Search for the pressure that yields a target mean nearest-neighbour distance in CuBr (zinc blende)

For CuBr (zinc blende), the pressure yielding a mean nearest-neighbour distance of 2.407 Å to within 0.001 Å is sought. PBEsol calculations with VASP are used for this purpose. The search was confined to the discrete settings 0, 0.5, 1, 1.5 and 2 GPa.

A value of 2.420 Å results from the initial calculation at 0 GPa.

Because pressure usually brings the atoms closer together and the current value was too high, 1 GPa was chosen for the next run, giving 2.406 Å. With this value, the target of 2.407 Å is reached within the tolerance after two runs, and the search was stopped.